Which of the crystals of two elements has the mean nearest-neighbour distance we want

The question was which of 14 crystals of two elements comes to a mean nearest-neighbour distance of 1.9549 Å, within 0.0400 Å. I calculated the mean nearest-neighbour distance one candidate at a time with r2SCAN in GPAW. The table below lists the mean atomic mass of each candidate, which was already known.

```
candidate	structure	mean atomic mass (u)
Cu2Pt	I4/mmm	107.39
GaIr	CsCl type	130.97
Si2C	Imm2	22.73
Si3Bi5	Pm-3m	141.14
Nb3C2	P6_3/mmc	60.55
AlF3	R-3c	20.99
Ge3Sn	P-6m2	84.15
NbS	WC type	62.48
NaN3	R-3m	16.25
Au3Sn	Fm-3m	177.41
ZnS	wurtzite	48.72
RuSe2	rutile	86.34
LiBr	rock salt	43.42
Al2Ru3	P-6m2	71.43
```

In earlier results for crystals of two elements, the ones with a higher mean atomic mass mostly have a larger mean nearest-neighbour distance too, so I picked candidates with that in mind.

I started with NbS, whose mean nearest-neighbour distance came out at 2.5233 Å. To bring the value down, the next candidate needed a lower mean atomic mass, so I took NaN3 (16.25 u), which gave 1.5018 Å. A straight line through the last two results puts the target at a mean atomic mass of about 36.76 u. Of the crystals left, LiBr comes nearest, at 43.42 u, and it gave 2.7483 Å. A linear estimate from the last two results gives a mean atomic mass of roughly 26.13 u, so I took Si2C, the nearest of those left at 22.73 u, and got 1.9814 Å. That makes this crystal the one being looked for, and the search stops here.